**A screen of crystals that contain magnesium by minimum direct gap**

We looked for a crystal among 13 crystals that contain magnesium whose minimum direct gap is 1.796 eV, with a tolerance of 0.200 eV. Each candidate was calculated in turn with HSE06@PBE in GPAW. We did not relax the structures in this step. They had already been relaxed with LDA.

For every candidate the mean atomic mass is already known, and we list it here.

| candidate | structure | mean atomic mass (u) |
|---|---|---|
| MgZn2CdO4 | P3m1 | 41.4 |
| MgCd3O4 | P3m1 | 53.2 |
| Mg3SeS2 | P-3m1 | 36.0 |
| MgO | P4_2/mnm | 20.2 |
| Mg3Cd5O8 | Pm | 47.7 |
| MgZn3O4 | P3m1 | 35.6 |
| MgGeO3 | R-3 | 29.0 |
| MgIn2GeO6 | P-6m2 | 42.3 |
| Mg2ZrSnS2O4 | I4/m | 38.7 |
| MgCdTe2 | P3m1 | 98.0 |
| MgZnF4 | Cmmm | 27.6 |
| Mg2SeS | R3m | 39.9 |
| MgO | Pm-3n | 20.2 |

To pick candidates, we used a trend from earlier results for crystals that contain magnesium. There, a higher mean atomic mass mostly comes with a smaller minimum direct gap. The first candidate is MgZn3O4, and its minimum direct gap comes out as 3.088 eV. This is higher than we want, so we went to Mg3Cd5O8, whose mean atomic mass of 47.7 u is higher. We get 1.659 eV. Since this is within the tolerance of the target, we can stop here.